The problem is to find the pressure at which the lattice parameter a of MgSc2GeO6 (P2_1/c) reaches 4.903 Å, within 0.005 Å. Calculations with r2SCAN in the unnamed code are used to answer it. Runs may be carried out at 0, 5, 10 and 15 GPa, and at no other settings.

At 5 GPa, the initial run gives 4.975 Å. We know from physics that pressure usually shortens the lattice parameters. With the present value too high, the appropriate next setting is 15 GPa, and the calculation there gives 4.905 Å. The result therefore meets the target within the tolerance. In total, two runs were needed.